We want the strain along [1-100] under uniaxial stress at which YScAlN3 (P3m1) has a transverse strain of 0.45 %, give or take 0.07 %. The runs below use LDA in Quantum ESPRESSO 7.5. You can't pick an arbitrary value here. Runs are possible only at -2.4, -1.2, +1.2 and +2.4 %.

I started at −2.4 %, which gives 0.65 %.

The value so far is too high. Since a crystal that is stretched in one direction usually shrinks across it, the next setting to try is −1.2 %, and that gives 0.32 %. Neither −2.4 % nor −1.2 % is within the tolerance, although the target of 0.45 % sits between their results and no setting lies between them. The closest result belongs to −1.2 %: 0.32 %. A linear estimate places the target at about −1.7 %.